At which share of Sn replaced by Ge does the mean nearest-neighbour distance of Si3Sn (P3m1) come to 2.389 Å, to within 0.002 Å? Calculations with MACE-MPA-0 in MACE are used to answer this. Calculations are available only at the following settings: 0, 33.3, 66.7 and 100 %.

Starting at 0 %, the value obtained is 2.436 Å.

At the extreme setting used first, the value was too high. This leaves only the settings on one side to be tried. The run at 66.7 % gives 2.406 Å.

Since the value approached the target without reaching it, the next setting, 100 %, lies further in the same direction. The result is 2.388 Å.

With 2.388 Å at 100 %, the target is reached. The search required three runs.